**Biaxial strain in the (0001) plane and the band gap of Ga2TeSe (P-3m1)**

For Ga2TeSe (P-3m1), the aim is a band gap of 0.517 eV within 0.020 eV, reached by varying the biaxial strain in the (0001) plane. The runs use PBE+D3(BJ) in GPAW 26.7.0. Runs can be carried out at -2, -1, 0 and +1 %, and at no other setting.

The first run, at 0 %, gives 0.404 eV. To learn which way to move from a value below the target, a second calculation is carried out at +1 %. It gives 0.237 eV.

A straight line through the last two runs reaches the target at about −0.7 %. The nearest available setting is −1 %, which gives 0.517 eV. This is within the tolerance, and the search ends after three runs.